Our question is simple to state: what share of Ir replaced by Ag brings the mean nearest-neighbour distance of Mn3IrN (Pm-3m) to 2.1169 Å, to within 0.0020 Å? Calculations with PBE in Quantum ESPRESSO will tell us. Runs are available at 0, 33.3, 66.7 and 100 % and at no other settings.

Our starting point is 100 %, which gives 2.1686 Å. The value from the first run, made at the end of the range, is too high. The remaining settings all lie on one side, so 66.7 % comes next. It yields 2.1439 Å. Drawing a straight line through the last two results, we expect the target near 30 %. We run at 33.3 %, the closest setting we can use, and get 2.1229 Å. We are closer but not there yet. A run further on, at 0 %, gives 2.1124 Å. This search does not succeed. The neighbouring settings 0 % and 33.3 % give results on either side of the target of 2.1169 Å, but both are outside the tolerance. The closer result belongs to 0 %, at 2.1124 Å. Joining the two results with a straight line, we would expect the target at about 14 %.

To close this part, the following table gathers all the runs in the order they were carried out.

```
share replaced (%)  mean nearest-neighbour distance (Å)
100                                              2.1686
66.7                                             2.1439
33.3                                             2.1229
0                                                2.1124
```